We determine the pressure for which the density of CuSbF4 (Cmmm) comes to 5.02 g/cm³, within 0.02 g/cm³, by a sequence of calculations with PW91 in SIESTA 5.4.2. At settings other than 0, 2, 4, 6 and 8 GPa, no runs could be done.

Starting at 8 GPa, one obtains 5.24 g/cm³. It is known that pressure raises the density. With the current value too high, the search therefore moves to 4 GPa, where the result is 5.02 g/cm³. This lies within the tolerance, and the search ends after two runs.